Search for the biaxial strain in the (0001) plane that gives CuIr (WC type) the wanted volume per atom

The aim is to find the biaxial strain in the (0001) plane at which CuIr (WC type) has a volume per atom of 13.48 Å³ (within 0.02 Å³), using r2SCAN calculations carried out with GPAW. At 0, +0.75, +1.5 and +2.25 %, and at no other setting, runs could be performed.

The search begins at +0.75 %, where the result is 13.37 Å³. It is known that stretching a crystal usually gives it more volume. With the current value too low, +1.5 % is chosen next and yields 13.48 Å³. With this value inside the tolerance, the search is complete.